The aim is to locate the strain along [11-20] under uniaxial stress for which TaSi5SnC5 (P3) has a volume per atom of 12.36 Å³, accurate to 0.02 Å³, and VASP 6.6.1 calculations at the PBE level serve this purpose. It should be kept in mind that the available settings are limited to -3, -1.5, 0, +1.5 and +3 %.

The opening run is made at 0 % and returns 12.43 Å³. The result so far was too high, and since stretching a crystal usually gives it more volume, the next run used -1.5 %, which gave 12.36 Å³. This lies within the tolerance, and the search ended there.